## Which of the crystals with the spinel structure has the wanted band gap

Using VASP with PW91, the band gap is calculated for one of 8 crystals with the spinel structure after another, until one comes within 0.10 eV of 0.53 eV. From earlier calculations, the candidates have the following values of formation energy.

| candidate | formation energy (eV/atom) |
|---|---|
| MgSc2O4 | -3.388 |
| MgAl2O4 | -3.103 |
| Zn2SnO4 | -1.479 |
| MgIn2O4 | -1.964 |
| VCr2O4 | -1.874 |
| Mg2SnO4 | -2.348 |
| MnCr2O4 | -1.847 |
| MgGa2O4 | -2.214 |

The choice here is guided by earlier results for crystals with the spinel structure, where a higher formation energy has mostly come with a smaller band gap.

Starting with Zn2SnO4, the calculation gives 0.41 eV. That is below the target. Next comes MnCr2O4, with a lower formation energy of -1.847 eV/atom, and it gives 0.54 eV. That matches 0.53 eV within the tolerance, so this crystal is the one sought, found after two runs.